This section searches for the biaxial strain in the (100) plane that gives Ta5WN3 (Cm) a volume per atom of 12.679 Å³, with a tolerance of 0.020 Å³. All runs use r2SCAN, as implemented in VASP. Calculations are available only at -3, -2, -1 and 0 %.

At -2 %, the first run yields 12.839 Å³.
Given that stretching a crystal usually gives it more volume and that the present value is too high, the next run uses -3 %. Its result is 12.689 Å³.
The target value 12.679 Å³ is reached within the tolerance, which ends the search.